# Finding the biaxial strain in its plane at which Tl2ICl (single layer) reaches a target minimum direct gap

At what biaxial strain in its plane does Tl2ICl (single layer) reach a minimum direct gap of 2.31 eV, within 0.02 eV? Calculations with PBEsol in FLEUR can answer that, as follows. Before these calculations, the structures had been relaxed with a different method, PBE. The set of settings is fixed at 0, +1.5, +3 and +6 %, and runs outside that set are not possible.

I started at 0 %, which gives 2.19 eV.

The first run used a setting at one end of the range, and its value came out too low. That leaves only the settings on one side, so the next run uses +1.5 %. It gives 2.32 eV. That is within tolerance of the target, so the search stops here.